The question was which of 11 crystals of space group Pmm2 that contain phosphorus had a maximum zone-centre phonon frequency without LO shift of 298.3 cm⁻¹, within 5.0 cm⁻¹. The maximum zone-centre phonon frequency without LO shift was calculated with PET-OMAD-S in UPET, one candidate at a time. The volume per atom of each candidate was known from earlier calculations and is listed in the following table.

```
candidate   volume per atom (Å³)
BaCaPI                    44.427
GaIn3As2P2                25.357
Cd3AsP                    24.138
In4SbAs2P                 28.917
GaInSbP                   26.774
TaNb3P4                   15.540
Ga8SbAs6P                 23.024
MgZnP2C2                  16.477
ZrWPBr                    23.868
AlTlAsP                   24.817
AlGa3Sb2P2                24.120
```

Among crystals of space group Pmm2 that contain phosphorus, a larger volume per atom had mostly gone with a lower maximum zone-centre phonon frequency without LO shift in earlier results. The choice of candidates followed this trend.

The first crystal calculated was TaNb3P4. Its maximum zone-centre phonon frequency without LO shift came out at 382.2 cm⁻¹.

Too high a value led to MgZnP2C2, whose volume per atom of 16.477 Å³ was larger. The calculation gave 1190.7 cm⁻¹.

The calculation for MgZnP2C2 went against the rule of thumb and led away from the target. Evidently more than the volume per atom mattered. The search went on. Since the result was too high, the search moved to BaCaPI, a crystal with a larger volume per atom of 44.427 Å³. Its value was 286.0 cm⁻¹.

This was too low, so a crystal with a smaller volume per atom was taken next: In4SbAs2P, whose volume per atom was 28.917 Å³. It gave 300.7 cm⁻¹.

This crystal matched the target, and the search was complete after four runs.